Search among 14 crystals that contain scandium for a volume per atom of 25.962 Å³ (tolerance 0.500 Å³). Each candidate run separately, PBEsol in GPAW.

Listed below: candidates and mean atomic mass (known beforehand).

```
candidate	structure	mean atomic mass (u)
Sc2AlN3	P-3m1	26
ScWC2	P6_3/mmc	63
ScBi	rock salt	127
ScTe	NiAs type	86
YSc5InN7	Cm	38
ScRh3B	Pm-3m	73
ScTiBi2O6	R3	61
ScSn3	P6_3/mmc	100
RbScS2	R-3m	49
ScTaB2	Pmn2_1	62
BaScSiH	P-6m2	53
Ba2ScTaO6	Fm-3m	60
Sc2AsPO8	I-4m2	27
Sc3CdC	Pm-3m	52
```

Earlier results for crystals that contain scandium show that a higher mean atomic mass mostly goes with a larger volume per atom. This guides the choice of candidates here.

The first candidate, YSc5InN7, gives 11.783 Å³. Below target, so higher mean atomic mass next: ScSn3, mean atomic mass 100 u, gives 23.752 Å³. This is too low, so the next candidate has a higher mean atomic mass: ScBi, with 127 u. It gives 26.164 Å³. That meets the target of 25.962 Å³, so this crystal is the one looked for. Stopped after three runs.